### Searching crystals of two elements for a wanted elastic constant C12

Here we search 12 crystals of two elements for an elastic constant C12 of 74.6 GPa. The tolerance is 6.0 GPa. We calculate one candidate after the other with PET-OMAD-S+D3(BJ) in UPET 0.3.1.

Earlier calculations give the mean nearest-neighbour distance of each candidate. Here they are.

```json
[
  {"candidate": "BN", "structure": "zinc blende", "mean nearest-neighbour distance (Å)": 1.555},
  {"candidate": "MgCl2", "structure": "R-3m", "mean nearest-neighbour distance (Å)": 2.479},
  {"candidate": "InP", "structure": "wurtzite", "mean nearest-neighbour distance (Å)": 2.520},
  {"candidate": "Sb2Se3", "structure": "R-3m", "mean nearest-neighbour distance (Å)": 2.807},
  {"candidate": "Cu2Se", "structure": "Pn-3m", "mean nearest-neighbour distance (Å)": 2.201},
  {"candidate": "Cu2S", "structure": "Pn-3m", "mean nearest-neighbour distance (Å)": 2.087},
  {"candidate": "InSb", "structure": "zinc blende", "mean nearest-neighbour distance (Å)": 2.787},
  {"candidate": "LiBr", "structure": "rock salt", "mean nearest-neighbour distance (Å)": 2.653},
  {"candidate": "CaCl2", "structure": "fluorite", "mean nearest-neighbour distance (Å)": 2.834},
  {"candidate": "SrCl2", "structure": "fluorite", "mean nearest-neighbour distance (Å)": 2.955},
  {"candidate": "AlN", "structure": "rock salt", "mean nearest-neighbour distance (Å)": 2.009},
  {"candidate": "GaAs", "structure": "zinc blende", "mean nearest-neighbour distance (Å)": 2.427}
]
```

Earlier results give us a rule of thumb for crystals of two elements. When the mean nearest-neighbour distance is larger, the elastic constant C12 is mostly lower. This guides which candidate we try.

Our first calculation is for Sb2Se3. It gives 28.7 GPa. The result is too low. We move to a smaller mean nearest-neighbour distance and take MgCl2 (2.479 Å). It gives 20.7 GPa. For MgCl2, the value went the wrong way. The rule of thumb did not hold here. The mean nearest-neighbour distance is only part of the story, so we continue. We are below the target. So we look for a smaller mean nearest-neighbour distance. AlN, at 2.009 Å, gives 158.8 GPa. The linear estimate from the last two results is a mean nearest-neighbour distance of about 2.296 Å. Cu2Se, at 2.201 Å, is the nearest one left. Its result is 72.9 GPa. So the search ends here, after four runs. This is the crystal we wanted.